Tuning the lattice parameter a of RuPbO4 (Cmmm) by pressure

At which pressure does the lattice parameter a of RuPbO4 (Cmmm) reach 6.733 Å, within 0.010 Å? Calculations with PBE in VASP 6.6.1 answer this. Runs are available only at 0, 4, 8 and 12 GPa.

Starting at 4 GPa gives a value of 6.799 Å. So far the value was too high. The next setting, 12 GPa, lies on the side indicated by the fact that pressure usually shortens the lattice parameters. Its result was 6.678 Å. A straight line through the last two runs reaches the target at about 8.4 GPa. The nearest available setting, 8 GPa, gives 6.734 Å. This lies within the tolerance of the target, so the search ends.